## Finding the thickness of a film with (11-20) faces at which Mg2Cd2TeSe3 (P3m1) reaches a chosen minimum direct gap

The aim is a minimum direct gap of 2.023 eV for Mg2Cd2TeSe3 (P3m1), within 0.040 eV, by changing the thickness of a film with (11-20) faces. Each setting was calculated with PBE, using the unnamed plane-wave code. Since the calculations can only be done at 4.4, 6.6, 8.8 and 11 Å, the question really comes down to which of these settings gets closest.

Starting at 8.8 Å, the value is 1.891 eV. Too low so far. To see which way the value moves, a second run was made at 11 Å, with the result 1.716 eV. That step went the wrong way, so the next run is at 4.4 Å, on the other side. It gives 2.491 eV. With the target somewhere between 4.4 Å and 8.8 Å, the obvious next setting is 6.6 Å. The result is 2.038 eV. Since this is within the tolerance, the search is finished, with four runs in total.